Looking among crystals that contain cobalt for one with a given mean nearest-neighbour distance

Out of 12 crystals that contain cobalt, which one has a mean nearest-neighbour distance of 2.10 Å within 0.01 Å? Candidates are calculated one at a time with PBE in Quantum ESPRESSO 7.5 to answer this. Each candidate comes with a known mean atomic mass, listed here.

```
candidate           mean atomic mass (u)
Co3NiCu4 (P4/mmm)                  61.21
CoNi3Si4 (R3)                      43.42
CoNi3Si2Ge2 (Pm)                   54.56
ZnCo (WC type)                     62.16
Al2Co2Pt (I4/mmm)                  73.38
LiCo7O8 (R-3m)                     34.22
SrCo2SeC (I4mm)                    59.29
LiCoSe2 (R-3m)                     55.95
MnAlCoCu (P4mm)                    51.10
InCo3AgBi (P-6m2)                 101.41
Sc2Zn4CoPb4 (Pmm2)                112.65
TaCo2W2 (I4/mmm)                  133.30
```

For crystals that contain cobalt, earlier results show that the mean nearest-neighbour distance is mostly larger where the mean atomic mass is higher, so the search follows that trend.

The first candidate is CoNi3Si4, and its mean nearest-neighbour distance comes out at 2.35 Å. The result is too high, so a crystal whose mean atomic mass is lower comes next. That is LiCo7O8 (34.22 u), which gives 2.09 Å. Since this meets the target value 2.10 Å, the search is finished.